Calculations with WC in SIESTA 5.4.2 are used to find the biaxial strain in its plane at which the electron affinity of CdMoSeO6 (single layer) matches 5.380 eV, with a tolerance of 0.004 eV. Runs were possible at -3, -1.5, 0, +1.5 and +3 % only, and the discussion below is confined to these settings.

At 0 %, the initial calculation yields a value of 5.412 eV. The value lies above the target. To establish the direction of the dependence, the calculation is repeated at +1.5 %, where the result is 5.463 eV.

A linear estimate based on the last two runs places the target near -0.9 %. The closest setting that can be used is -1.5 %, and there the result is 5.388 eV. Proceeding in the same direction, as the last step was insufficient, the next run at -3 % yields 5.379 eV. With this result, the target of 5.380 eV is met within the tolerance, and the search concludes after four runs.